Minimum direct gap of B2SbAs (Cm) as a function of strain along [100] under uniaxial stress

At which strain along [100] under uniaxial stress does the minimum direct gap of B2SbAs (Cm) reach 0.66 eV, within 0.01 eV? r2SCAN calculations in VASP are used to find out. Runs are available only at 0, +1, +2 and +3 %.

At 0 %, the starting point, the result is 0.76 eV.

A run at one limit of the range gave a value that is too high. The search can only move inward from there. Next comes +1 %, with a result of 0.72 eV.

The step helped but did not suffice. At +2 %, further along, the result is 0.67 eV.

This is within the tolerance, and the search ends.